Search over 12 crystals of three elements. Target effective hole mass: 0.330 mₑ within 0.050 mₑ. Each candidate is a separate rSCAN calculation in GPAW 26.7.0. Known band gaps from earlier calculations, listed by candidate:

<table>
<tr><th>candidate</th><th>band gap (eV)</th></tr>
<tr><td>CsLiSe (P4/nmm)</td><td>2.82</td></tr>
<tr><td>ZnHgS2 (P3m1)</td><td>0.87</td></tr>
<tr><td>AlGa2As3 (I-4m2)</td><td>1.35</td></tr>
<tr><td>HfRhBi (half-Heusler)</td><td>0.59</td></tr>
<tr><td>GaAlN2 (P-6m2)</td><td>2.34</td></tr>
<tr><td>ScAlN2 (P-6m2)</td><td>2.22</td></tr>
<tr><td>Al2GaP3 (I-4m2)</td><td>1.92</td></tr>
<tr><td>Ga5InAs6 (P3m1)</td><td>0.44</td></tr>
<tr><td>KLi7O4 (P-43m)</td><td>4.55</td></tr>
<tr><td>KYS2 (R-3m)</td><td>2.72</td></tr>
<tr><td>AlB2As3 (I-4m2)</td><td>0.89</td></tr>
<tr><td>LuTaO4 (P-4m2)</td><td>2.55</td></tr>
</table>

Earlier results for crystals of three elements show a trend. Those with a larger band gap mostly have a larger effective hole mass. This guides the choice of the next candidate.

The search starts with HfRhBi, which gives 0.243 mₑ. Too low. So the next pick has a larger band gap. ZnHgS2, with 0.87 eV, gives 0.311 mₑ. This is the crystal the search was for. The search ends.